**The biaxial strain in the (110) plane at which TlCuSe2 (I-42d) reaches a given density**

This part of the data set asks at which biaxial strain in the (110) plane the density of TlCuSe2 (I-42d) reaches 7.359 g/cm³, within 0.009 g/cm³. The answer comes from calculations with LDA in GPAW 26.7.0. Within this data set, results can only be looked up at -2.25, -1.5, -0.75 and 0 %.

The first setting tried is -1.5 %, and the result is 7.412 g/cm³. So far the value is too high. It is known that stretching a crystal usually lowers its density. This points to -0.75 % as the next setting, and the run there gives 7.356 g/cm³. This is within the tolerance, and the search ends after two runs. For exactly 7.359 g/cm³, interpolation between the runs gives a setting of about -0.790 %.